**Target band gap of AlGaSbAs (R3m): search over the strain along [0001] under uniaxial stress**

At which strain along [0001] under uniaxial stress does AlGaSbAs (R3m) reach a band gap of 0.432 eV, within 0.006 eV? This is answered with LDA calculations in Quantum ESPRESSO. Only the settings -2, -1, 0, +1 and +2 % are available for calculation.

The first run, at -1 %, gives 0.451 eV. This value is too high. One run does not show which way to move, so a second run is made at -2 %. It gives 0.468 eV. Drawing a straight line through the last two runs gives about +0.1 %. At 0 %, the nearest available setting, the result is 0.421 eV. The search ends without a setting that meets the tolerance. The two neighbouring settings -1 % and 0 % bracket the target of 0.432 eV. Their results both lie outside the tolerance. The closest result is 0.421 eV, obtained with 0 %. Interpolating linearly between them gives about -0.4 %.